We searched 9 crystals of space group R3 for a crystal whose volume per atom equals 23.2 Å³ to within 0.4 Å³, calculating one candidate at a time with PBE+D3(BJ) in VASP 6.6.1.

The table below lists the mean atomic mass, known in advance for each candidate.

| candidate | mean atomic mass (u) |
|---|---|
| Mg2SiSe6S | 58.3 |
| InSbI6 | 124.7 |
| SnBi2S6 | 81.0 |
| Hf3TeSe5 | 117.5 |
| ZnPO3 | 28.9 |
| TaNbH2Se6 | 75.0 |
| ZrHfTiSe6 | 87.9 |
| Zn2GeSnS6 | 51.4 |
| InBN2 | 38.4 |

The choice was guided by earlier results for crystals of space group R3, in which a higher mean atomic mass mostly went with a larger volume per atom.

The first candidate was Hf3TeSe5, for which the volume per atom came out as 25.2 Å³. The value was above the target. A crystal with a lower mean atomic mass, ZrHfTiSe6 at 87.9 u, was calculated next and yielded 23.0 Å³. This matched the target of 23.2 Å³ within the tolerance, so this crystal was the one being looked for.